Target: a mean nearest-neighbour distance of 1.931 Å (within 0.001 Å) for MoSiC2 (P3m1). The biaxial strain in the (10-10) plane is varied and each setting is calculated with PET-MAD-S 1.6 in UPET 0.3.1. The answer is limited to the computed settings, which are 0, +1, +2 and +3 %.

The search begins at 0 % with a result of 1.927 Å.

The value so far is too low. Since stretching a crystal usually moves its atoms apart, the next run uses +1 %, which gives 1.932 Å.

The result lies within the tolerance, and the search stops here.